This search aims to identify, among 8 crystals that contain cadmium, one whose maximum zone-centre phonon frequency without LO shift equals 304.04 cm⁻¹ within 20.00 cm⁻¹. The maximum zone-centre phonon frequency without LO shift of each candidate is computed individually with r2SCAN in the unnamed plane-wave code.

The volume per atom of each candidate is known from earlier calculations and is listed below.

| candidate | volume per atom (Å³) |
|---|---|
| MgCd2TeO6 (Fm-3m) | 11.7 |
| Zn7CdS8 (P3m1) | 20.2 |
| Zn2CdTe2O (Cm) | 23.3 |
| Cd2TeS (R3m) | 30.1 |
| Zn2Cd3Hg3Se8 (Cmm2) | 27.4 |
| Lu2CdSiO6 (R-3) | 11.5 |
| Zn5Cd2Se7 (R3m) | 24.4 |
| SrCdSi (P-6m2) | 27.1 |

Earlier results for crystals that contain cadmium show that those with a larger volume per atom mostly have a lower maximum zone-centre phonon frequency without LO shift. This guides the choice of candidates.

The search starts with Lu2CdSiO6, for which the calculation gives 740.74 cm⁻¹. Since the value exceeds the target, the next candidate should have a larger volume per atom. The calculation for Zn5Cd2Se7, whose volume per atom is 24.4 Å³, gives 239.96 cm⁻¹. A linear estimate through the last two points indicates a volume per atom of about 22.7 Å³ for the target. The remaining candidate nearest to this is Zn2CdTe2O, at 23.3 Å³, which gives 474.99 cm⁻¹. No remaining candidate has a volume per atom in the range indicated by the search, from 23.3 Å³ to 24.4 Å³, and the search is therefore closed. That range follows from the results so far together with the rule applied throughout. Of the crystals computed, Zn5Cd2Se7 came closest, with 239.96 cm⁻¹.